SiC (zinc blende): adjusting pressure to reach a prescribed volume per atom

The aim is to find the pressure at which the volume per atom of SiC (zinc blende) reaches 10.09 Å³, within 0.02 Å³. This is determined by a series of PBE calculations in Quantum ESPRESSO 7.5. Within this study, a crystal can be evaluated at 0, 3, 6 and 9 GPa only.

The first run, at 0 GPa, gives 10.49 Å³. So far the value is too high. It is known that pressure lowers the volume per atom. The search therefore moves to 6 GPa, and the result is 10.22 Å³.

The last two results, joined by a straight line, point to about 8.9 GPa. Calculation at the nearest available setting, 9 GPa, returns 10.09 Å³. This value satisfies the tolerance, and the search therefore ends.

The following table summarises all runs in the sequence in which they were performed.

| pressure (GPa) | volume per atom (Å³) |
|---|---|
| 0 | 10.49 |
| 6 | 10.22 |
| 9 | 10.09 |